The pressure at which TiH2 (I4/mmm) reaches the wanted minimum optical phonon frequency

To find the pressure that gives TiH2 (I4/mmm) a minimum optical phonon frequency of 1184 cm⁻¹ (within 6 cm⁻¹), I ran VASP 6.6.1 with PBEsol at several settings. We can only run it at 0, 3, 6, 9 and 12 GPa.

First I tried 0 GPa. The result was 1144 cm⁻¹. Since the first setting sits at the edge of the range and fell short, only one direction is open. I ran 3 GPa next. The result is 1174 cm⁻¹.

That went the right way, but not far enough. Next was 9 GPa, further on. It gave 1230 cm⁻¹. The runs at 3 GPa and 9 GPa bracket the target. Next was 6 GPa, in between. That gave 1203 cm⁻¹. I could not reach 1184 cm⁻¹. The neighbouring settings 3 GPa and 6 GPa bracket it, but both results are outside the tolerance. 3 GPa is closest, with 1174 cm⁻¹. A straight line between them crosses the target near 4.0 GPa.